Screening crystals of two elements for a specified Fermi velocity

It was to be found which of 10 crystals of two elements reaches a Fermi velocity of 4.302 ×10⁵ m/s, within 0.090 ×10⁵ m/s. For this, the candidates were calculated one at a time with PBE, using CP2K 2026.2. All structures used here had first been relaxed with rVV10.

Known values of the mean atomic mass for all candidates are listed below.

```
candidate	structure	mean atomic mass (u)
CrS2	CdI2 type	38.7
NbSe2	P-3m1	83.6
IrTe2	CdI2 type	149.1
NbS2	CdI2 type	52.3
TiSe2	P-3m1	68.6
CrSe2	P-3m1	70.0
VSe2	P-3m1	69.6
RhTe2	CdI2 type	119.4
VS2	CdI2 type	38.4
CrTe2	CdI2 type	102.4
```

For crystals of two elements, a higher mean atomic mass has been found in earlier results to go mostly with a higher Fermi velocity. The choice was guided by this.

The first candidate taken was IrTe2, and its Fermi velocity came out as 4.946 ×10⁵ m/s. Too high a result was obtained, and the next candidate, RhTe2, was picked for its lower mean atomic mass of 119.4 u. Its result is 5.418 ×10⁵ m/s. The rule of thumb did not hold for RhTe2: its result lies further from the target. So more than the mean atomic mass counts, and further candidates were calculated. To bring the result down, CrSe2 was taken next, as its mean atomic mass of 70.0 u is lower. It gave 3.863 ×10⁵ m/s. By a linear estimate through the last two results, the target lies at a mean atomic mass of about 83.9 u. Among the remaining candidates, NbSe2 is closest, at 83.6 u, and gave 4.285 ×10⁵ m/s. This lies within the tolerance, and the search was stopped after four runs, with this crystal as the result.